I looked among 11 point defects in crystals that contain scandium for a substitution energy of 1.78 eV, within 0.30 eV. The substitution energy was calculated for one candidate after another, with PBEsol in Quantum ESPRESSO 7.5.

The following table shows, for every candidate, the change in volume per atom known from earlier calculations.

```
candidate   crystal structure                      defect  change in volume (%)
Sc2GaN3                 P-3m1  Si-doped, cell of 24 atoms                -2.056
NaScO2               I4_1/amd  Zr-doped, cell of 32 atoms                 0.854
Sc3In2N5                 C2/m  Zr-doped, cell of 30 atoms                -0.361
ScBS3                   I-4m2  Be-doped, cell of 25 atoms                 1.777
YSc2N3                  P-3m1   O-doped, cell of 24 atoms                -0.553
Sc2AlInN4                Pmm2  Cd-doped, cell of 32 atoms                 2.454
ScAl2GaN4                P3m1  Mg-doped, cell of 32 atoms                 1.326
ScAlO3                    R32  Pb-doped, cell of 40 atoms                 3.661
YSc4N5                   R-3m   O-doped, cell of 30 atoms                -0.316
Sc2AlIn2N5                R3m  Cd-doped, cell of 40 atoms                 2.049
YScInN3                  Imm2  Hf-doped, cell of 30 atoms                -1.569
```

For point defects in crystals that contain scandium, earlier results indicate that a larger change in volume per atom mostly goes with a higher substitution energy, and I chose the candidates with this in mind.

A first run for Cd-doped Sc2AlIn2N5 gives 4.50 eV. Too high, so I looked for a smaller change in volume per atom and took Zr-doped NaScO2 (0.854 %). The result is 1.58 eV. So this is the crystal that the search was meant to find, reached after two runs.